Goal: find among 10 crystals that contain zinc one with a minimum direct gap of 0.833 eV within 0.060 eV. Candidates are calculated one after another using PBE in GPAW. The table lists the mean atomic mass of all candidates, known beforehand.

| candidate | structure | mean atomic mass (u) |
|---|---|---|
| Zn4Te2SeS | Cm | 78.5 |
| MgZn3SeS3 | Pm | 49.4 |
| Mg3Zn4CdO8 | Pm | 35.9 |
| MgZn3O4 | Pm-3m | 35.6 |
| MgZn3Se2S2 | P3m1 | 55.3 |
| Zn4Se3O | P-43m | 64.3 |
| Zn3TeSeS | P3m1 | 72.5 |
| Zn2Cd2TeSe3 | Fmm2 | 90.0 |
| Zn2CdSe3 | Imm2 | 80.0 |
| ZnCd2S3 | P3m1 | 64.4 |

Among crystals that contain zinc, a higher mean atomic mass mostly goes with a smaller minimum direct gap. This is known from earlier results. The search uses it to pick candidates.

The search starts with Zn4Te2SeS, which gives 0.932 eV.

The value is too high, so the search moves to a higher mean atomic mass. Zn2CdSe3 has 80.0 u, and its result is 0.823 eV.

This crystal fits. The search is complete after two runs.